# Finding the pressure that gives W5Mo3 (P2) a set lattice parameter a

GPAW calculations with r2SCAN guide the search. The target is a lattice parameter a of 2.705 Å for W5Mo3 (P2), within 0.002 Å. We vary the pressure. Our data set gives results at 0, 4, 8, 12 and 16 GPa only.

We begin with 8 GPa. This gives 2.715 Å. Here pressure usually shortens the lattice parameters. Our result is too high, so 16 GPa is the sensible next step. It yields 2.694 Å. Fit a straight line to the last two points. It predicts the target at about 11.8 GPa. At 12 GPa, the nearest setting, we obtain 2.705 Å. This is close enough. We end the search here.